The task is to find, among 13 crystals that contain zirconium, a crystal with an elastic constant C11 of 88.83 GPa, to within 20.00 GPa. Each candidate is calculated separately with PET-OMat-S in UPET 0.3.1.

The table below lists the mean nearest-neighbour distance of each candidate from earlier calculations.

| candidate | structure | mean nearest-neighbour distance (Å) |
|---|---|---|
| YZrCu2Ru2 | P3m1 | 2.71 |
| Ba2ZrTe4 | I4/mmm | 3.02 |
| Zr3WO8 | P-4m2 | 2.12 |
| Zr2MoN3 | P-3m1 | 2.24 |
| ZrFe6Ge4 | R-3m | 2.50 |
| Zr2HfZn | Heusler | 2.98 |
| ZrGaIr4 | F-43m | 2.75 |
| ZrTaCN | P4/mmm | 2.26 |
| Zr4CN3 | Pm-3m | 2.31 |
| Zr2CuPt | P4/mmm | 2.86 |
| CaZrPt6B | P4mm | 2.52 |
| Zr4AlInC2 | P-6m2 | 2.51 |
| ZrTi2NbN4 | P4/mmm | 2.17 |

Within crystals that contain zirconium, earlier results show that the elastic constant C11 is mostly lower when the mean nearest-neighbour distance is larger. Candidates are chosen with this in mind.

The first candidate is Zr2CuPt. Its elastic constant C11 comes out as 160.89 GPa. The value is too high. Ba2ZrTe4, with a larger mean nearest-neighbour distance of 3.02 Å, comes next and gives 65.31 GPa. Drawing a straight line through the last two results gives a mean nearest-neighbour distance of about 2.98 Å for the target. Next, then, is Zr2HfZn (2.98 Å), with 81.31 GPa. The result matches the target of 88.83 GPa, so this is the crystal sought. The search ends after three runs.